At which strain along [010] under uniaxial stress does the Fermi velocity of Ta2SiGe (Pmm2) reach 7.382 ×10⁵ m/s, within 0.008 ×10⁵ m/s? We answer this with r2SCAN calculations in the unnamed code. Keep in mind that runs are possible only at 0, +0.5, +1 and +1.5 %.

The starting run at 0 % comes out at 7.258 ×10⁵ m/s. The first run used a setting at one end of the range, and its value came out too low. That leaves only settings on one side, so the next run uses +1 %, which gives 7.356 ×10⁵ m/s. Fitting a straight line through the last two results gives about +1.27 %. The next run is at +1.5 %, as close as we can get, and it gives 7.398 ×10⁵ m/s. The settings +1 % and +1.5 % are neighbours, and 7.382 ×10⁵ m/s lies between their results. Since neither is close enough, we report +1.5 % as the nearest, with 7.398 ×10⁵ m/s. A straight line between the two results would give 7.382 ×10⁵ m/s at about +1.31 %.